**Screening crystals of space group P3m1 for a target c-axis product of resistivity and mean free path**

To find which of 16 crystals of space group P3m1 reaches a c-axis product of resistivity and mean free path of 5.5 ×10⁻¹⁶ Ω m², to within 0.7 ×10⁻¹⁶ Ω m², the candidates go through PBEsol calculations in Quantum ESPRESSO 7.5 one at a time. The following table lists the Fermi velocity of the candidates, known from earlier calculations.

```json
[
  {"candidate": "CuPd2Sb", "mean Fermi velocity (×10⁵ m/s)": 5.210},
  {"candidate": "NiCuSn", "mean Fermi velocity (×10⁵ m/s)": 5.688},
  {"candidate": "TiMoSi", "mean Fermi velocity (×10⁵ m/s)": 3.143},
  {"candidate": "CuAuPd2", "mean Fermi velocity (×10⁵ m/s)": 4.206},
  {"candidate": "TiMoN", "mean Fermi velocity (×10⁵ m/s)": 4.970},
  {"candidate": "TaWN", "mean Fermi velocity (×10⁵ m/s)": 6.253},
  {"candidate": "VMoSiC", "mean Fermi velocity (×10⁵ m/s)": 2.521},
  {"candidate": "Pt2RhIr", "mean Fermi velocity (×10⁵ m/s)": 3.481},
  {"candidate": "TaMoN", "mean Fermi velocity (×10⁵ m/s)": 5.602},
  {"candidate": "TaNbSi", "mean Fermi velocity (×10⁵ m/s)": 5.385},
  {"candidate": "GaNiCu", "mean Fermi velocity (×10⁵ m/s)": 4.786},
  {"candidate": "NbMoSiC", "mean Fermi velocity (×10⁵ m/s)": 2.754},
  {"candidate": "NbMoSi", "mean Fermi velocity (×10⁵ m/s)": 5.465},
  {"candidate": "TaVC", "mean Fermi velocity (×10⁵ m/s)": 2.597},
  {"candidate": "AlWCN", "mean Fermi velocity (×10⁵ m/s)": 4.024},
  {"candidate": "WMoGeC", "mean Fermi velocity (×10⁵ m/s)": 4.552}
]
```

A pattern from earlier results for crystals of space group P3m1 helps here: those whose Fermi velocity is higher mostly have a c-axis product of resistivity and mean free path that is smaller.

The search starts with WMoGeC, whose c-axis product of resistivity and mean free path turns out to be 10.5 ×10⁻¹⁶ Ω m². Since the result is too high, the search turns to NbMoSi, whose Fermi velocity is higher at 5.465 ×10⁵ m/s. Its result is 8.0 ×10⁻¹⁶ Ω m². That is too high, so the next candidate should have a higher Fermi velocity: TaWN, at 6.253 ×10⁵ m/s. It gives 5.4 ×10⁻¹⁶ Ω m². That matches the target of 5.5 ×10⁻¹⁶ Ω m² within the tolerance, so the search ends with this crystal.